One at a time, 9 point defects in crystals that contain arsenic are calculated with GFN1-xTB in tblite 0.8.0 until one shows a change in volume per atom of 1.0 %, within 0.2 %.

The distance to the site's neighbours of each candidate is known from earlier calculations and is listed below.

| candidate | crystal structure | defect | mean distance to neighbours (Å) |
|---|---|---|---|
| Al3Ga3AsP5 | Cm | Pb-doped, cell of 24 atoms | 2.74 |
| Al3Ga3As4P2 | P3m1 | In-doped, cell of 36 atoms | 2.63 |
| In2AsP | Pmn2_1 | Se-doped, cell of 32 atoms | 2.68 |
| Ga5SbAs2P2 | R3m | Hg-doped, cell of 30 atoms | 2.70 |
| Al3As2P | I-4m2 | N-doped, cell of 30 atoms | 2.04 |
| AlGa2As2P | Pm | Be-doped, cell of 24 atoms | 2.33 |
| B3AsP2 | Imm2 | Sn-doped, cell of 30 atoms | 2.18 |
| B3As2P | Imm2 | Se-doped, cell of 30 atoms | 2.08 |
| AlGaInAs3 | P3m1 | 12.5% Zn | 2.56 |

For point defects in crystals that contain arsenic, earlier results indicate that the change in volume per atom is mostly larger where the distance to the site's neighbours is larger. The search uses this as a guide.

1. To begin with, Pb-doped Al3Ga3AsP5 is calculated and yields 3.1 %.
2. Since the result is too high, the next candidate has a smaller distance to the site's neighbours. This is AlGaInAs3 with 12.5% Zn, at 2.56 Å, and it gives 0.5 %.
3. Linear estimation from the last two results suggests a distance to the site's neighbours of about 2.59 Å. Nearest among those left is In-doped Al3Ga3As4P2, with 2.63 Å, which gives 0.3 %.
4. Here the rule of thumb fails: In-doped Al3Ga3As4P2 moved the result away from the target, and the distance to the site's neighbours is clearly not all that counts. The search proceeds. Next, because the value is too low, comes Hg-doped Ga5SbAs2P2, whose distance to the site's neighbours of 2.70 Å is larger. Its result is 1.2 %.

The crystal thus meets the target within the tolerance, and the search ended.